Objective: identify which of 13 crystals of space group P2_1 has a Debye temperature of 409.8 K, within 20.0 K. The Debye temperature is calculated for one candidate at a time with PET-OMat-S in UPET 0.3.1. Earlier calculations give the following values of mean nearest-neighbour distance for the candidates.

```
candidate   mean nearest-neighbour distance (Å)
CrMoSi2                                    2.39
Re2SiGe                                    2.44
Pd2Sb2PBr                                  2.57
WMoO6                                      1.82
RbBiP2Se6                                  2.41
FePtSi2                                    2.39
Pd2Sb2PI                                   2.61
Ru2SiGe                                    2.42
Ru2TeSe3                                   2.53
Pd2Sb2PCl                                  2.54
ZnTl2Cl4                                   2.56
Al4AgAu2Pt                                 2.58
Mn2AlP                                     2.29
```

For crystals of space group P2_1, earlier results indicate that mean nearest-neighbour distance and Debye temperature mostly move in opposite directions: a larger mean nearest-neighbour distance goes with a lower Debye temperature. This relation is used to select candidates.

Run 1, Pd2Sb2PBr: 219.4 K.

To raise the result, Mn2AlP is chosen, whose mean nearest-neighbour distance is smaller (2.29 Å). Its value is 573.0 K.

A straight line through the last two results puts the target at a mean nearest-neighbour distance of about 2.42 Å. Of the remaining candidates, Ru2SiGe (2.42 Å) comes nearest. It gives 408.1 K.

The result agrees with the target of 409.8 K within the tolerance. This crystal is therefore the one sought, found after three runs.